# Control of the strain normal to the plane of FeIr2MoB2 (Pmn2_1) by the biaxial strain in the (010) plane

At which biaxial strain in the (010) plane does the strain normal to the plane of FeIr2MoB2 (Pmn2_1) reach 1.53 %, within 0.30 %? PBEsol calculations in GPAW answer this. Calculations are available only at the following settings: -2, -1, +1 and +2 %.

A first run is made at +2 %. It gives -2.60 %. Because a crystal that is stretched in a plane usually gets thinner across it and the value so far is too low, +1 % is the setting to try next. It gives -1.34 %. The last two runs, joined by a straight line, meet the target at about -1.3 %. The run at -1 %, the nearest available, gives 1.33 %. The target of 1.53 % is thus met within the tolerance, and the search stops here.